This search seeks the pressure at which the lattice parameter b of GaInAsP (Pmm2) equals 4.071 Å within 0.002 Å, computed with r2SCAN in VASP. Calculations are available only at 0, 0.5, 1 and 2 GPa.

The run at 0 GPa returns 4.089 Å. With the value too high, the next step follows from physics: pressure usually shortens the lattice parameters. Hence 0.5 GPa, giving 4.080 Å. A straight line through the last two runs reaches the target at about 1.00 GPa. The nearest available setting, 1 GPa, gives 4.070 Å. This is within tolerance, and the search ends.